This entry determines, by calculations with PBEsol in Quantum ESPRESSO 7.5, the biaxial strain in the (11-20) plane that brings the band gap of Sc2AlGaO6 (P-6m2) to 3.482 eV within 0.010 eV. Calculations are available at the following settings only: -3.6, -2.4, -1.2 and 0 %.

Starting at -1.2 %, one obtains 3.302 eV. This is too low, and a single run cannot show which way to move, so a second run is made at 0 %. It gives 3.195 eV. From the last two runs, a linear estimate puts the target at about -3.2 %. At -3.6 %, the nearest setting to this, the result is 3.483 eV. The result meets the target within the tolerance, and the search stops here, after three runs.